## A target volume per atom among crystals that contain oxygen

Which of 14 crystals that contain oxygen has a volume per atom of 9.928 Å³, within 0.200 Å³? To answer this, candidates are calculated one after another with HSE06 in VASP 6.6.1.

For every candidate, the mean atomic mass is known beforehand, as shown below.

\begin{tabular}{lrr}
\hline
candidate & structure & mean atomic mass (u) \\
\hline
Li8GeSnO8 & Amm2 & 20.83 \\
TaNO & P2\_1/c & 70.32 \\
SrHfO3 & R-3c & 62.82 \\
KNbO3 & cubic perovskite & 36.00 \\
Au2MoO4 & spinel & 79.13 \\
Sr2CuAuO4 & C2/m & 62.47 \\
InAsO3 & R3m & 47.55 \\
AlCuO2 & R-3m & 30.63 \\
GeCO4 & I-4 & 24.77 \\
LaLuO3 & Pnma & 72.38 \\
LaY2Sc3O9 & Cm & 39.71 \\
TiGeO3 & cubic perovskite & 33.70 \\
InGaZnO4 & R3m & 44.85 \\
LaGaAu2O4 & C2/m & 83.32 \\
\hline
\end{tabular}

For crystals that contain oxygen, earlier results show that a higher mean atomic mass mostly goes with a larger volume per atom, and the choice of candidates followed this trend.

1. The first candidate is Sr2CuAuO4, and its volume per atom comes out as 15.170 Å³.
2. The result is above the target, so we choose a crystal with a lower mean atomic mass, namely Li8GeSnO8 (20.83 u). It gives 10.004 Å³.

This crystal is therefore the one the search was looking for.